Finding the pressure at which RuPbP2 (R3m) reaches a target density of states near the Fermi level

The question here is at which pressure the density of states near the Fermi level of RuPbP2 (R3m) reaches 0.616 states/eV per atom, within 0.005 states/eV per atom. Calculations with PBEsol in GPAW are used to answer it. Within this work, runs are possible at 0, 2, 4, 6 and 8 GPa and at no other settings.

With 0 GPa as the first setting, the result is 0.670 states/eV per atom. A value that is too high at an end of the range leaves just one direction to go. So the search moves to 4 GPa. This run gives 0.618 states/eV per atom. Since this result is close enough to the target of 0.616 states/eV per atom, the search ends.